This section looks for a crystal among 12 crystals that contain nitrogen whose mean nearest-neighbour distance is 2.401 Å, within 0.010 Å. Candidates are calculated one after another with CHGNet 0.3.0+D3(BJ) in the chgnet package.

Already available for all candidates is the mean atomic mass, given in this table.

| candidate | structure | mean atomic mass (u) |
|---|---|---|
| ScAlGaN3 | I4mm | 30.6 |
| YSc2InN4 | I-4m2 | 43.7 |
| ScGa3N4 | P-43m | 38.8 |
| Al2GaN3 | Immm | 27.6 |
| Sc2AlN3 | P-3m1 | 26.5 |
| GaAlN2 | P4/mmm | 31.2 |
| ZrBrN | Pmmn | 61.7 |
| NaNO3 | R-3c | 17.0 |
| ZrIN | Pmmn | 77.4 |
| ScGaIn2N4 | Cmmm | 50.0 |
| Sc2GaN3 | P3m1 | 33.6 |
| CaMg2N2 | P-3m1 | 23.3 |

Within crystals that contain nitrogen, earlier results point to a larger mean nearest-neighbour distance for those with a higher mean atomic mass, in most cases. This serves as a guide in the search.

Starting with CaMg2N2, the calculation gives 2.207 Å. That is too low, so a crystal with a higher mean atomic mass comes next: ScGa3N4, with 38.8 u. It gives 1.982 Å. The result for ScGa3N4 moved away from the target, against the rule of thumb, so mean atomic mass is not all that counts. The search goes on. With the result too low, ZrIN follows, having a higher mean atomic mass of 77.4 u. It gives 2.405 Å. The search ends here, since this crystal meets the target of 2.401 Å.